### Search among crystals of space group R-3c that contain oxygen for a given density

This search covers 9 crystals of space group R-3c that contain oxygen, and the aim is a density of 7.23 g/cm³ within 0.10 g/cm³. Candidates are calculated one by one with PBEsol in Quantum ESPRESSO 7.5. Known in advance, the mean atomic mass of the candidates is shown below.

| candidate | mean atomic mass (u) |
|---|---|
| Y2O3 | 45 |
| LiBiO3 | 53 |
| TiBiO3 | 61 |
| LiNO3 | 14 |
| MnCO3 | 23 |
| Ca4ZrO6 | 32 |
| Ba4ZrO6 | 67 |
| Sr4ZrO6 | 49 |
| CaGeO3 | 32 |

Guiding the choice is a trend seen in earlier results for crystals of space group R-3c that contain oxygen, where a higher mean atomic mass mostly goes with a higher density.

The search opens with Ca4ZrO6, which gives 3.89 g/cm³.

Too low. Next comes TiBiO3, whose mean atomic mass is higher, at 61 u, and its result is 8.52 g/cm³.

The last two results, joined by a straight line, point to a mean atomic mass near 53 u. Next is LiBiO3, whose mean atomic mass of 53 u is closest, and it gives 7.29 g/cm³.

That value lies close enough to 7.23 g/cm³, and this crystal ends the search after three runs.